How the biaxial strain in the (0001) plane sets the volume per atom of MgPbSeS (P-6m2)

The aim here is to find the biaxial strain in the (0001) plane at which MgPbSeS (P-6m2) has a volume per atom of 23.325 Å³, to within 0.040 Å³, using SCAN in VASP. Runs are only possible at the following settings: -0.8, 0, +0.8 and +1.6 %.

Our first run is at -0.8 % and gives 23.034 Å³. So far the value is too low. Since stretching a crystal usually gives it more volume, the next run moves to the side that this points to, with 0 %, and gives 23.300 Å³. With the result inside the tolerance around the target of 23.325 Å³, the search is complete.